Biaxial strain in the (001) plane needed to reach a target volume per atom in C (diamond)

We look for the biaxial strain in the (001) plane at which the volume per atom of C (diamond) equals 5.3 Å³, allowing a tolerance of 0.1 Å³. The answer comes from calculations with AIREBO in LAMMPS 22 Jul 2025. Keep in mind that runs exist only for -3, -1.5, 0, +1.5 and +3 %, so the answer must be one of these settings.

We begin at 0 %, where the calculation gives 5.6 Å³. The value so far is too high. Since stretching a crystal usually gives it more volume, the next setting to try is -1.5 %, which gives 5.5 Å³.

Drawing a straight line through the last two points gives about -4.5 % for the target. The nearest setting we can use is -3 %. It gives 5.3 Å³. This is close enough to 5.3 Å³ to stop, after three runs in total.